# Which of the films with (001) faces that contain tellurium has the wanted density of states near the Fermi level?

Using PBEsol in GPAW 26.7.0, I calculate the density of states near the Fermi level of one candidate at a time until one of 10 films with (001) faces that contain tellurium reaches 0.606 states/eV per atom, within 0.009 states/eV per atom.

I start from the mean nearest-neighbour distance of each candidate, known from earlier calculations:

| candidate | crystal structure | film | mean nearest-neighbour distance (Å) |
|---|---|---|---|
| TeSe(001) | P4/mmm | 9.4 Å | 2.79 |
| InTe(001) | rock salt | 18.5 Å | 3.04 |
| ReTe2(001) | Pa-3 | 13.1 Å | 2.62 |
| Rh3Te4(001) | C2/m | 11.8 Å | 2.58 |
| SnTe2(001) | Pa-3 | 3.7 Å | 2.80 |
| Re2Te3Se(001) | – | 13 Å, Se at the surface | 2.56 |
| LaTe(001) | rock salt | 6.4 Å | 3.19 |
| MnTe2(001) | Pa-3 | 6.3 Å | 2.57 |
| RhTe2(001) | Pa-3 | 12.9 Å | 2.61 |
| CoCuTe4(001) | P2_1/c | 9.5 Å | 2.51 |

I choose the next candidate using a trend from earlier results: in films with (001) faces that contain tellurium, a larger mean nearest-neighbour distance mostly comes with a lower density of states near the Fermi level.

I begin the search with Re2Te3Se(001) and obtain a density of states near the Fermi level of 0.706 states/eV per atom. Since the value is too high, I choose a crystal with a larger mean nearest-neighbour distance, namely ReTe2(001) at 2.62 Å. Its result is 0.603 states/eV per atom. That matches the target of 0.606 states/eV per atom, and I stop after two runs.